Task: find the pressure that brings the band gap of CuH4C5SN3 (P2_1) to 1.21 eV (tolerance 0.01 eV). Method: PBE+D3, program: SIESTA 5.4.2. The calculations are restricted to the settings 0, 2, 4 and 6 GPa.

At 6 GPa, the first run yields 1.14 eV. The first run lies at a limit of the range, and its result is too low. Only one direction is left. The run at 4 GPa gives 1.18 eV. From the last two runs, a straight line puts the target near 2.5 GPa. Taking the closest setting, 2 GPa, gives 1.21 eV. The tolerance is met, so no further run is needed.